## Electron affinity of B2O3 (R-3c) as a function of number of layers

At which number of layers does B2O3 (R-3c) reach an electron affinity of 1.046 eV, within 0.040 eV? This is determined by calculations with HSE06@PBE in GPAW. All structures had been relaxed beforehand using r2SCAN+rVV10. The permitted settings are 1, 2, 3 and 4 layers. No other values can be requested.

The first run, at 3 layers, gives 1.792 eV. The result is too high. A second point at 4 layers is needed to establish the direction. It gives 1.871 eV.

Wrong direction. Next run at 2 layers, on the opposite side: 1.577 eV. Continuing in the same direction, the run at 1 layer gives 1.073 eV. The result matches 1.046 eV within the tolerance. The search ends after four runs.

Each run is given below, in the sequence in which it was carried out.

| layers | electron affinity (eV) |
|---|---|
| 3 | 1.792 |
| 4 | 1.871 |
| 2 | 1.577 |
| 1 | 1.073 |